**Solution: choosing the biaxial strain in the (0001) plane that gives Al2Ga2Ni7 (P-6m2) its wanted density**

Using PBE in VASP 6.6.1, runs at several settings of biaxial strain in the (0001) plane are made until the density of Al2Ga2Ni7 (P-6m2) lies within 0.02 g/cm³ of 7.44 g/cm³. The setting must be one of -3, -2, -1 and 0 %, as no other runs are possible.

Run one is made at 0 % and gives 7.32 g/cm³. So far the result is too low, and stretching a crystal usually lowers its density. This points to -2 % as the next setting. It gives 7.54 g/cm³.

Next comes -1 %, the available setting nearest to -1.1 %, where a straight line through the last two runs reaches the target. It gives 7.43 g/cm³. Since this lies within the tolerance of the target value, no further runs are needed.

All runs described above are listed below in the order in which they were made.

| strain (%) | density (g/cm³) |
|---|---|
| 0 | 7.32 |
| -2 | 7.54 |
| -1 | 7.43 |